Goal for Si3GeO8 (P2/m): find the biaxial strain in the (010) plane that gives a band gap of 4.15 eV, to within 0.03 eV. Runs are done in the unnamed plane-wave code at the PBEsol level. The available settings are -2, -1, 0, +1 and +2 %, and no others can be run.

Beginning with 0 %, the value comes out at 3.85 eV.

Since the value is too low and the trend is unknown, a test run follows at +2 %: 3.59 eV.

The last two runs, joined by a straight line, put the target near -2.3 %. Next is -2 %, the nearest available, with 4.16 eV.

Target reached, and the search ends after three runs.